**Tuning the mean nearest-neighbour distance of Cu6SeS5 (P3m1) by pressure**

At which pressure does the mean nearest-neighbour distance of Cu6SeS5 (P3m1) come to 2.223 Å, to within 0.001 Å? Calculations with PBE in the unnamed plane-wave code are used to find out. Permitted settings for the runs: 0, 1.5, 3 and 4.5 GPa.

The first run, at 1.5 GPa, gives 2.232 Å. Given that the present value is too high and that pressure usually brings the atoms closer together, the appropriate next setting is 3 GPa. It gives 2.223 Å. The result is within the tolerance, so no further runs are needed. Total: two runs.